Using SevenNet-0 in SevenNet, we calculate the maximum zone-centre phonon frequency without LO shift of 11 crystals that contain zinc one by one until one reaches 288 cm⁻¹ within 20 cm⁻¹.

Each candidate already has a calculated mean nearest-neighbour distance, shown in the table.

| candidate | mean nearest-neighbour distance (Å) |
|---|---|
| ZnO (P4_2/mmc) | 2.024 |
| Zn5HgTe6 (Cm) | 2.689 |
| ZnCdGeO4 (Imma) | 1.996 |
| ZnAgSbO4 (I-4) | 1.993 |
| ZnPbSe2 (R-3m) | 2.821 |
| ZnO (wurtzite) | 2.003 |
| ZnSn2Te3 (P-3m1) | 3.060 |
| Mg3ZnSe4 (Pm-3m) | 2.744 |
| ScZnGaO4 (Imma) | 2.034 |
| Zn2Hg2SeS3 (P3m1) | 2.450 |
| Mg6ZnSe7 (R-3m) | 2.741 |

Earlier results for crystals that contain zinc show that those with a larger mean nearest-neighbour distance mostly have a lower maximum zone-centre phonon frequency without LO shift. This guides the choice of candidates. The search starts with ZnCdGeO4 and yields 595 cm⁻¹. Since the value lies above the target, we choose a larger mean nearest-neighbour distance and calculate Zn5HgTe6 (2.689 Å), which gives 164 cm⁻¹. A linear estimate from the last two results suggests a mean nearest-neighbour distance of about 2.490 Å. Among those left, Zn2Hg2SeS3 is closest with 2.450 Å. Its result is 296 cm⁻¹. With this result the search finds its crystal and stops after three runs.